## Finding the biaxial strain in the (010) plane that gives Zn7HgTe8 (Pm) a chosen band gap

Problem: find the biaxial strain in the (010) plane for which the calculated band gap of Zn7HgTe8 (Pm) lies within 0.03 eV of 1.95 eV. Method: PBE0@PBE, in GPAW. These calculations start from structures that had already been relaxed with r2SCAN. Only the following settings are available for runs: -1.5, 0, +1.5 and +3 %.

At 0 %, the starting point, the result is 2.36 eV.

Too high, but a single point says nothing about the slope. We therefore run at +1.5 %, which gives 2.16 eV.

From a straight line through the last two points we estimate +3.1 %. The closest setting available is +3 %, giving 1.94 eV.

We have reached the target of 1.95 eV within the tolerance, which ends the search.